HfGeO4 (I4_1/a): finding the biaxial strain in the (001) plane that gives the wanted density

The task is to find the biaxial strain in the (001) plane that brings the density of HfGeO4 (I4_1/a) to 8.439 g/cm³, within 0.020 g/cm³. Calculations with r2SCAN in the unnamed code answer it. At present the workflow accepts just the settings -1.2, 0, +1.2 and +2.4 %.

We start at +1.2 % and get 8.326 g/cm³. The result so far is too low. Since stretching a crystal usually lowers its density, the search moves to 0 %, which gives 8.443 g/cm³. This is within the tolerance, so the search ends.